At which biaxial strain in the (001) plane does the strain normal to the plane of Li2TaNbO6 (C2) reach -0.327 %, within 0.040 %? Calculations with PBE in SIESTA 5.4.2 are used to find out. The available settings are limited to -1.5, -0.75, +0.75 and +1.5 %.

First up is +1.5 %, giving 0.550 %. Run one used an extreme setting, and its value was too high. That leaves settings on one side only, and +0.75 % comes next, giving 0.204 %. Using a straight line through the two latest runs, the estimate is about -0.40 %. The nearest setting available is -0.75 %. Result: -0.210 %. A linear estimate from the last two runs points to about -1.17 %. The closest setting we can use is -1.5 %, and it gives -0.305 %. That falls within tolerance, which finishes the search in four runs.